The aim here is to find the biaxial strain in the (10-10) plane at which GaInP2 (P3m1) has a density of 4.462 g/cm³, within 0.007 g/cm³. The calculations use PBE in VASP 6.6.1. We only have calculations at -2.25, -1.5, -0.75 and 0 %, so those are the settings to choose from.

A first calculation at −0.75 % comes out at 4.377 g/cm³. The value so far is too low. Since stretching a crystal usually lowers its density, the next setting to try is −2.25 %, which gives 4.466 g/cm³. This is close enough to the target of 4.462 g/cm³, and the search ends after two runs.